The question here is at which pressure the volume per atom of Zr3HfO8 (P4/mmm) reaches 10.818 Å³, within 0.010 Å³. We answer it with r2SCAN calculations in the unnamed code. You can choose from 0, 1.5, 3, 4.5 and 6 GPa. Other settings cannot be run.

Running at 0 GPa first, we obtain 10.935 Å³. So far the value is too high, and pressure lowers the volume per atom. That points to 3 GPa as the next setting, and it gives 10.812 Å³. Since the value is within the tolerance, the workflow stops at this point. Exactly 10.818 Å³ would correspond to about 2.85 GPa, going by interpolation between the runs.